Which biaxial strain in the (100) plane brings the mean nearest-neighbour distance of ScAlSi2O7 (C2) to 1.664 Å, give or take 0.001 Å? The answer comes from rigid-ion Morse calculations in LAMMPS. No values are stored for settings other than -1.5, -0.75, 0, +0.75 and +1.5 %.

At 0 %, the starting run gives 1.669 Å. It is known that stretching a crystal usually moves its atoms apart. With the current value too high, the next setting is -0.75 %, and it gives 1.664 Å. Since this lies within the tolerance of the target, no further runs are needed.